### The strain along [1-100] under uniaxial stress at which Sc2GaInO6 (R3) reaches a chosen mean nearest-neighbour distance

For Sc2GaInO6 (R3), the aim was to find the strain along [1-100] under uniaxial stress at which the mean nearest-neighbour distance reaches 2.0220 Å, to within 0.0002 Å. The calculations were made with PBEsol in VASP 6.6.1. Only the settings -1.5, 0, +1.5 and +3 % can be run, and no values in between.

The first run, at 0 %, gave 2.0215 Å.
With the result too low, I relied on the fact that stretching a crystal usually moves its atoms apart. That points towards +1.5 %, which gave 2.0223 Å.
The search ends without a suitable setting. Between the neighbouring settings 0 % and +1.5 %, the results enclose 2.0220 Å, yet both fall outside the tolerance. The nearest is +1.5 %, at 2.0223 Å, and linear interpolation places the target at roughly +0.9 %.